Adjusting pressure to reach a target c-axis Drude plasma energy in CoPt (P4/mmm)

Target for this search: a c-axis Drude plasma energy of 6.738 eV for CoPt (P4/mmm), within 0.006 eV, set by choosing the pressure. The runs are done with PBEsol in VASP. At present, the calculations can be carried out at 0, 1.5, 3, 4.5 and 6 GPa only.

The first run, at 0 GPa, gives 6.612 eV. Too low at the extreme setting means the remaining settings are all on one side. The next run uses 3 GPa and returns 6.677 eV. Next, 6 GPa is chosen as the setting nearest to 5.8 GPa, where a straight line through the last two runs meets the target. It gives 6.736 eV. That is close enough to 6.738 eV, and the search stops after three runs.

For reference, all runs carried out so far are collected here in the order they were made.

```
pressure (GPa)  c-axis Drude plasma energy (eV)
0                                         6.612
3                                         6.677
6                                         6.736
```